The aim is to find the biaxial strain in the (001) plane at which EuTa2O6 (P4/mmm) has a mean nearest-neighbour distance of 2.0487 Å, within 0.0007 Å. The mean nearest-neighbour distance is calculated with PET-OMat-S in UPET. The available settings are limited to -2.4, -1.6, -0.8 and 0 %.

We start at 0 %, which gives 2.0624 Å. Given that stretching a crystal usually moves its atoms apart and that the present value is too high, the next run uses -0.8 %. Its result is 2.0575 Å. From a linear estimate through the last two points, the target lies at about -2.24 %. The run at the nearest available setting, -2.4 %, gives 2.0491 Å. This run is within the tolerance, and the search concludes after three runs.